Matching the mean nearest-neighbour distance of Li2AuBi (F-43m) to a goal through the pressure

We want to find the pressure at which Li2AuBi (F-43m) has a mean nearest-neighbour distance of 2.86 Å, give or take 0.01 Å. To find it, we run PBEsol calculations in GPAW. The available settings are limited to 0, 2.5, 5 and 7.5 GPa.

At 0 GPa, the first calculation yields 2.90 Å. Our current value is too high, and pressure usually brings the atoms closer together. The search therefore moves to 2.5 GPa, which gives 2.86 Å. The result falls within the tolerance, so the search is finished after two runs.